# Screening crystals of three elements for a chosen transverse speed of sound

Which of 14 crystals of three elements has a transverse speed of sound of 1.20 km/s, within 0.10 km/s? The transverse speed of sound is calculated with SevenNet-l3i5+D3(BJ) in SevenNet, one candidate at a time. For each candidate, the mean nearest-neighbour distance is known from earlier calculations:

| candidate | structure | mean nearest-neighbour distance (Å) |
|---|---|---|
| Ba3Ta2O8 | R-3m | 2.045 |
| In3As2P | C2 | 2.595 |
| TiSiC2 | P6_3mc | 1.929 |
| YAlO3 | Imma | 1.964 |
| GePbO4 | Cmmm | 1.956 |
| Na3SbTe4 | I-43m | 2.943 |
| AgInTe2 | I-42d | 2.775 |
| Cs3RbO2 | R-3m | 2.816 |
| ScInN2 | C2/m | 2.276 |
| GaInP2 | P3m1 | 2.412 |
| Ga2InP3 | P6_3mc | 2.395 |
| AlNO4 | P3_221 | 1.444 |
| Ga3In2N5 | R3m | 2.004 |
| InAlSb2 | I-42d | 2.706 |

Among crystals of three elements, a larger mean nearest-neighbour distance mostly goes with lower values of transverse speed of sound, according to earlier results. The search uses this. Calculated first, Na3SbTe4 gives 0.50 km/s. The value is too low, so InAlSb2 is tried next for its smaller mean nearest-neighbour distance of 2.706 Å. It gives 1.71 km/s. The last two results, joined by a straight line, suggest a mean nearest-neighbour distance of about 2.806 Å. Among the rest, Cs3RbO2 (2.816 Å) is nearest. It gives 1.02 km/s. A straight line through the last two results puts the target at a mean nearest-neighbour distance of about 2.787 Å. Of the crystals left, AgInTe2 comes nearest (2.775 Å), and it gives 1.27 km/s. That meets the target of 1.20 km/s, and the search stops after four runs.